We are given 11 crystals that contain vanadium and need one with a degree of spin polarisation near the Fermi level of 30.30 %, to within 3.00 %. Candidates are calculated one by one using PW91 in FLEUR. Before these calculations, all structures were relaxed with a different method, PBEsol.

Already available for each candidate is its mean atomic mass, as listed here.

```
candidate         mean atomic mass (u)
VSn2 (P6_422)                       96
VPb3 (Pm-3n)                       168
ZrVGe2 (P4/mmm)                     72
VO2 (P4_2/mnm)                      28
HfVO4 (Cmmm)                        49
ScZrVMn (Pmmm)                      61
VFe (CsCl type)                     53
V3Se4 (C2/m)                        67
HfVN2 (P4/mmm)                      64
VNi2Sn (Heusler)                    72
VTe2 (CdI2 type)                   102
```

Among crystals that contain vanadium, earlier results show that the degree of spin polarisation near the Fermi level is mostly lower where the mean atomic mass is higher. This rule guides the search.

Starting with VNi2Sn, the calculation gives a degree of spin polarisation near the Fermi level of 48.78 %. To bring the result down, the search picks a crystal with a higher mean atomic mass: VSn2 (96 u). It gives 29.15 %. That result matches the target of 30.30 %, and the search stops after two runs.